Using r2SCAN in VASP, we determined the biaxial strain in the (110) plane required for the strain normal to the plane of ZrHfNbN3 (I4mm) to equal 0.88 % within 0.08 %. Runs are available at -2, -1, +1 and +2 % and at no other settings.

The first run was performed at +1 % and gave -0.38 %. The next setting, -2 %, was selected on physical grounds: the value so far was too low, and a crystal that is stretched in a plane usually gets thinner across it. This run gave 0.85 %. The result is within the tolerance, and no further runs were needed. In total the search took two runs.